## The density of states near the Fermi level of crystals of space group P4/mmm that contain fluorine and the search for a prescribed value

One of 13 crystals of space group P4/mmm that contain fluorine with a density of states near the Fermi level of 0.580 states/eV per atom, within a tolerance of 0.020 states/eV per atom, is sought. The candidates are calculated in turn with PBE, using Quantum ESPRESSO 7.5. From earlier calculations, the mean nearest-neighbour distance is known for each of the candidates. The table below gives these values.

```
candidate  mean nearest-neighbour distance (Å)
CuGePF                                  2.2317
CsLiCuF4                                2.1804
K2FeCuF6                                2.1792
CsLiCoF4                                2.1952
CuPbPF                                  2.3009
RbWP2F                                  2.5161
RbWN2F                                  2.2010
KWN2F                                   2.1789
CsWN2F                                  2.2373
GaH2F                                   1.7859
InH2F                                   1.9652
CuSnPF                                  2.2602
RbWAs2F                                 2.5567
```

The choice is guided by a trend seen in earlier results for crystals of space group P4/mmm that contain fluorine: among them, a larger mean nearest-neighbour distance mostly goes with a higher density of states near the Fermi level.

1. The calculation is first performed for CuGePF, yielding a density of states near the Fermi level of 0.175 states/eV per atom.
2. A crystal with a larger mean nearest-neighbour distance is needed because the last value is too low. The choice falls on RbWAs2F (mean nearest-neighbour distance 2.5567 Å), which gives 0.580 states/eV per atom.

This crystal meets the target of 0.580 states/eV per atom within the tolerance and is thus the one that was sought. The search required two runs.